The task: find the pressure at which Y (hcp) has a density of states near the Fermi level of 1.839 states/eV per atom, give or take 0.005 states/eV per atom. Calculations with AM05, run in Elk 10.4.9, will answer it. As a preparation step, all crystal structures were relaxed with PBEsol. Before you choose, check which settings are available. The calculations exist only for 0, 1.5, 3 and 4.5 GPa.

The first calculation, at 0 GPa, gives 1.940 states/eV per atom. At this point the search has one direction open: the first run used an end setting and its value was too high. So 3 GPa is next, and it gives 1.881 states/eV per atom. Next, we draw a straight line through the last two points. It meets the target near 5.1 GPa, so we run at 4.5 GPa, the closest setting, and get 1.837 states/eV per atom. We are now within the tolerance, which ends the search after three runs.